## Tuning the maximum atomic spin moment of CaMn2AsP (P3m1) by pressure

For CaMn2AsP (P3m1), the pressure is sought at which the maximum atomic spin moment equals 3.187 μB within a tolerance of 0.020 μB. The calculations use PBE in GPAW. At settings other than 0, 2, 4 and 8 GPa, no runs could be done.

Starting at 0 GPa, one obtains 3.321 μB. At the outermost setting the first result exceeds the target. The remaining candidates all lie on one side of it, so 4 GPa follows, with the result 3.076 μB. A straight line fitted through the two latest points meets the target near 2.2 GPa. The closest setting available, 2 GPa, yields 3.196 μB. This lies within the tolerance, and the search ends after three runs.